Matching a target ionisation energy within a set of single layers

The task: find, among 9 single layers, one with an ionisation energy of 7.460 eV, to within 0.080 eV. Each candidate is calculated separately with LDA in VASP. The crystal structures were relaxed beforehand with PBE. The table lists the band gap for each candidate. These values come from earlier calculations.

| candidate | band gap (eV) |
|---|---|
| MgSnBr6 | 2.0 |
| Sr3CaCd4Br16 | 3.0 |
| MgSnI4Br2 | 1.2 |
| SrCaCd2Br8 | 3.0 |
| Sc2SnTe4 | 0.6 |
| SrCa3Cd4Br16 | 3.1 |
| Mo2TeS3 | 1.5 |
| Hf3SeS5 | 0.9 |
| SrCdBr4 | 3.0 |

Earlier results for single layers give a useful rule. A larger band gap mostly comes with a higher ionisation energy. So the band gap guides the choice.

The first candidate is SrCaCd2Br8. Its ionisation energy comes out at 7.603 eV. Since the result is too high, we choose a crystal with a smaller band gap. This is Mo2TeS3, at 1.5 eV. Its result is 5.651 eV. Too low. We move to a larger band gap and pick MgSnBr6, whose band gap is 2.0 eV. This gives 7.514 eV. So this is the crystal we were looking for.